At which biaxial strain in the (001) plane does the density of SnSiO4 (Cmmm) reach 6.027 g/cm³, within 0.006 g/cm³? Calculations with PET-MAD-S 1.6 in UPET answer the question. Calculations are available only at -1.5, -1, -0.5 and 0 %.

Starting at 0 %, the result is 5.908 g/cm³. So far the value is too low. It is known that stretching a crystal usually lowers its density, and this points to -0.5 % as the next setting. The calculation there gives 5.948 g/cm³.

On a straight line through the last two runs, the target falls at roughly -1.49 %. The next run is therefore at -1.5 %, which gives 6.028 g/cm³. That is close enough to the target of 6.027 g/cm³, and the search stops here.